The biaxial strain in the (001) plane is to be found at which Ti2SiGe (C2/m) has a density of 5.257 g/cm³, within 0.008 g/cm³. Calculations are done with PET-MAD-S 1.6 in UPET. Only the settings -1, 0, +1 and +2 % can be used for runs.

A first run at -1 % gives 5.420 g/cm³.

So far the result is too high. It is known that stretching a crystal usually lowers its density. The next setting was therefore +1 %, which gave 5.314 g/cm³.

A straight line through the last two runs reaches the target at about +2.1 %. The nearest available setting, +2 %, gives 5.257 g/cm³.

The target of 5.257 g/cm³ is met within the tolerance. The search is complete after three runs.